This brief seeks the biaxial strain in the (110) plane that brings the minimum direct gap of GaN (zinc blende) to 2.210 eV within 0.003 eV, using r2SCAN in VASP 6.6.1. Calculations are restricted to -3, -2, -1 and 0 %, with no values in between.

The search starts at 0 %, which gives 2.123 eV. The search began at one end of the range, where the value came out too low. Moving to the only side left, -1 % gives 2.174 eV. From the last two runs, a linear estimate places the target at roughly -1.7 %. The run at -2 %, the nearest setting, yields 2.203 eV. The last step helped but did not reach the target. The next run, at -3 %, gives 2.210 eV. This is within the tolerance, so the search ends.